**Matching a target Young's modulus within a set of crystals of three elements**

Which of 8 crystals of three elements has a Young's modulus of 200.3 GPa, within 10.0 GPa? To find out, we calculate the Young's modulus for one candidate after another with PET-OMAD-S in UPET 0.3.1.

We start from the mean nearest-neighbour distance of each candidate, which earlier calculations provide, as shown in the following table.

| candidate | structure | mean nearest-neighbour distance (Å) |
|---|---|---|
| Cu3SbTe4 | I-42m | 2.5770 |
| RbInSe2 | R-3m | 2.9350 |
| TlNi2S2 | I4/mmm | 2.4252 |
| Zr2RuN3 | P-3m1 | 2.1976 |
| RbCuS2 | Cmcm | 2.4663 |
| Zr2SiC | Pmc2_1 | 2.3335 |
| TiTa2N | P4/nmm | 2.2127 |
| Ti2CN | P4/mmm | 2.1213 |

For crystals of three elements, earlier results suggest that the mean nearest-neighbour distance and the Young's modulus mostly move in opposite directions, so those with a larger mean nearest-neighbour distance tend to have a lower Young's modulus. This guides the choice.

1. A first calculation for RbCuS2 gives a Young's modulus of 14.3 GPa.
2. Because the result is too low, we choose Ti2CN next, whose mean nearest-neighbour distance of 2.1213 Å is smaller. Its value is 432.0 GPa.
3. A straight line through the last two results puts the target at a mean nearest-neighbour distance of about 2.3127 Å. Of the remaining candidates, Zr2SiC comes nearest with 2.3335 Å, and it gives 267.3 GPa.
4. The linear estimate from the last two results is a mean nearest-neighbour distance of about 2.4198 Å, so we take TlNi2S2, whose mean nearest-neighbour distance of 2.4252 Å is nearest among those left. It gives 35.2 GPa.

The search is closed without a match. In the course of four runs, the computed results and the search rule together indicated that the crystal we want should have a mean nearest-neighbour distance between 2.3335 Å and 2.4252 Å, yet none of the candidates still left to try has a mean nearest-neighbour distance in that span. The closest we came was with Zr2SiC, at 267.3 GPa.